### Search among crystals that contain boron for a crystal with a specified band gap

From 10 crystals that contain boron, a crystal with a band gap of 0.76 eV, within 0.09 eV, was sought. Each candidate was calculated individually with rev-vdW-DF2 in VASP.

The table below gives the mean nearest-neighbour distance for each candidate, as obtained in previous calculations.

```
candidate         mean nearest-neighbour distance (Å)
AlB3SbN3 (Imm2)                                1.5946
AlBSbP (R3m)                                   2.1715
BP (R3m)                                       1.8541
Al3B5N8 (Imm2)                                 1.5234
Al2B4SbN5 (Amm2)                               1.6027
AlBP2 (Pmma)                                   1.9701
GaB2N3 (C2/m)                                  1.4993
InB2N3 (C2/m)                                  1.5647
GaB2PN2 (Cm)                                   1.5498
NiB (Cmcm)                                     1.9383
```

The choice was guided by earlier results for crystals that contain boron, in which a larger mean nearest-neighbour distance mostly went with a smaller band gap.

1. Starting with GaB2PN2, we obtained 1.02 eV.
2. As the last result was too high, the search moved to a larger mean nearest-neighbour distance and took AlB3SbN3 (1.5946 Å), giving 0.70 eV.

With this result, the crystal that was looked for had been found.